## Tuning the in-plane stress of Hf4CN3 (Pm-3m) by biaxial strain in the (001) plane

Calculations with PET-MAD-S 1.6 in UPET 0.3.1 were used to determine at which biaxial strain in the (001) plane the in-plane stress of Hf4CN3 (Pm-3m) came to 5.5 GPa, within 0.6 GPa. Runs could be performed only at -1, -0.5, +0.5 and +1 %.

The first run, at −1 %, gave −6.7 GPa. The value so far was too low. Since more stretching needs more tensile stress, the next run used +0.5 %, which gave 2.9 GPa. Drawing a straight line through the last two results placed the target near +0.91 %. The closest setting available was +1 %, and it gave 5.6 GPa. This met the target within the tolerance, which concluded the search.